## Lattice parameter c of ZrIn2PbO6 (R32) as a function of pressure

At which pressure does the lattice parameter c of ZrIn2PbO6 (R32) come to 13.919 Å, within 0.010 Å? I used r2SCAN calculations in VASP 6.6.1 to find out. Only the settings 0, 1.5, 3 and 4.5 GPa are open to calculation here.

A first calculation at 0 GPa gives 14.015 Å. The current value is too high. From physics, pressure usually shortens the lattice parameters. The next setting is therefore 3 GPa, and there the value is 13.831 Å. A straight line through the two latest runs points to about 1.6 GPa. The nearest available setting is 1.5 GPa, where I obtained 13.922 Å. With this result the search is finished, after three runs in total.